Question: at which share of Se replaced by S does the density of HfSe2 (CdI2 type) reach 7.121 g/cm³, within 0.100 g/cm³? Calculations with PET-OMat-S+D3(BJ) in UPET are used to find out. Runs can be done only at 0, 16.7, 50, 83.3 and 100 %.

Beginning with 100 %, the value comes out at 6.247 g/cm³. Too low on the first run, which already used an extreme setting. The remaining choices all lie on one side. Trying 83.3 %: 6.468 g/cm³. The last two runs, joined by a straight line, put the target near 34 %. Next is 50 %, the nearest available, with 6.950 g/cm³. Moving further in the same direction, to 16.7 %, gives 7.433 g/cm³. No setting meets the tolerance. The target of 7.121 g/cm³ lies between the results of 16.7 % and 50 %, which are neighbours, but neither is close enough. Closest is 50 %, at 6.950 g/cm³. A straight line between the two results reaches the target at about 38 %.